We want to find the pressure at which HfV4C3 (P6_3/mmc) has a density of 7.857 g/cm³, to within 0.020 g/cm³, using r2SCAN in GPAW. Only the settings 0, 2.5, 5 and 7.5 GPa are available for runs, so the search is limited to these.

Starting from 0 GPa, the result is 7.721 g/cm³. Our current value is too low. Physics points the way here: pressure raises the density. Following that, we moved to 5 GPa and obtained 7.891 g/cm³. The target falls between the values at 0 GPa and 5 GPa. A run at 2.5 GPa, in between, yields 7.808 g/cm³. The search ends without a setting that meets the tolerance. The target of 7.857 g/cm³ lies between the results for the neighbouring settings 2.5 GPa and 5 GPa, but neither comes close enough. The nearer of the two is 5 GPa, with 7.891 g/cm³, and a straight line between the two results reaches the target at about 4.0 GPa.